# Finding a crystal with a chosen minimum direct gap among crystals that contain zinc

Here we ask which of 12 crystals that contain zinc comes within 0.1 eV of a minimum direct gap of 2.1 eV. Calculations with MS2 in GPAW are run for one candidate after another. Before these calculations, all structures were relaxed with PBE.

Here is the mean atomic mass of each candidate, known before the search begins.

| candidate | structure | mean atomic mass (u) |
|---|---|---|
| Mg3Zn2CdTe6 | P3m1 | 90.14 |
| Mg3Zn2CdSe6 | P3m1 | 65.83 |
| ZnGa2O4 | spinel | 38.40 |
| Zn4SeS3 | P3m1 | 54.58 |
| Zn2TeS | P3m1 | 72.60 |
| Zn2As3I | C2/c | 80.40 |
| ZnCd3Se4 | P3m1 | 89.81 |
| MgZnO2 | P3m1 | 30.42 |
| MgZnCdS3 | P3m1 | 49.71 |
| ZnCdSeS | Pmm2 | 72.21 |
| Mg3Zn2CdS6 | P3m1 | 42.37 |
| MgZnCdSe3 | P3m1 | 73.17 |

We can use what earlier results tell us about crystals that contain zinc. In these, the ones with a higher mean atomic mass mostly have a smaller minimum direct gap, and this steers the search.

First up is Zn2As3I. Its minimum direct gap is 1.5 eV. We are too low, which points to a crystal with a lower mean atomic mass. With 65.83 u, Mg3Zn2CdSe6 fits, and it gives 1.6 eV. The value lies below the target, so we turn to MgZnCdS3, whose mean atomic mass of 49.71 u is lower. It comes out at 2.1 eV. So this crystal is the one we were searching for, and we can stop here.